Which of 12 sheets that contain molybdenum has an electron affinity of 3.777 eV, within 0.080 eV? We calculate the electron affinity one candidate at a time with PBE in GPAW. The table lists the mean nearest-neighbour distance for each candidate, taken from earlier calculations.

```
candidate   mean nearest-neighbour distance (Å)
ReMoS4                                   2.3955
MoS3                                     2.1963
Mo3Te4Se2                                2.6269
CrMoGe2Se6                               2.4497
MoSeS                                    2.4585
W3MoS8                                   2.4170
Nb2WMoS8                                 2.4392
WMoO4                                    2.0346
V2WMoO10                                 1.7192
Mo2TeS3                                  2.4617
MoO3                                     1.7580
CrMoSn2Te6                               2.7919
```

Earlier results for sheets that contain molybdenum show that those with a larger mean nearest-neighbour distance mostly have a smaller electron affinity. This guides the choice of candidates. We begin with Mo2TeS3, which gives 3.948 eV. This is too high, so the next candidate has a larger mean nearest-neighbour distance: Mo3Te4Se2, with 2.6269 Å. It gives 3.774 eV. The result is close enough to 3.777 eV, and this crystal completes the search.